My question here is which of 8 crystals that contain zinc reaches a volume per atom of 21.21 Å³, with a tolerance of 0.40 Å³. I answered it by calculating candidates one after another with RPBE+D3 in GPAW 26.7.0. For each candidate the mean atomic mass is already known. It is listed in the following table.

```
candidate,mean atomic mass (u)
ZnS (wurtzite),49
ZnHg2Te3 (C2),142
ZnSe (wurtzite),72
ZnO (wurtzite),41
ZnSe (zinc blende),72
CaZn2P2 (P-3m1),47
ZnTe (wurtzite),96
Zn2SeS (P-4m2),60
```

Earlier results for crystals that contain zinc show that those with a higher mean atomic mass mostly have a larger volume per atom. I use this to guide the choice of the next candidate.

I began with ZnSe (zinc blende), for which the volume per atom comes out as 22.81 Å³. Too high. The next choice is therefore Zn2SeS, with a lower mean atomic mass of 60 u. Its result is 21.18 Å³. This is the crystal I was looking for, so the search ends here, after two runs.